This search covers 9 crystals that contain silicon. The goal is a minimum direct gap of 0.9 eV, within 0.2 eV. Each candidate is calculated in turn with G0W0@PBE in ABINIT 10.8.3. The structures used here come from an earlier relaxation with PBEsol.

Below is the mean atomic mass of each candidate, known before the search.

```
candidate        mean atomic mass (u)
SiC (wurtzite)                   20.0
SiGeS4 (I-4)                     38.2
TiSiO4 (F-43m)                   23.3
MgSiN2 (P3m1)                    20.1
SrGaSiH (P3m1)                   46.6
BaTlSiH (P3m1)                   92.7
SiGe (wurtzite)                  50.4
Si2Ge (P3m1)                     42.9
ZnSiN2 (P3m1)                    30.4
```

For crystals that contain silicon, earlier data link mean atomic mass and minimum direct gap in opposite directions. A higher mean atomic mass mostly comes with a smaller minimum direct gap. The search follows this link.

First, SiGeS4 is calculated. It gives 4.0 eV.

This is too high. So a crystal with a higher mean atomic mass is next: SiGe, with 50.4 u. It gives 0.9 eV.

This crystal is the one that was searched for.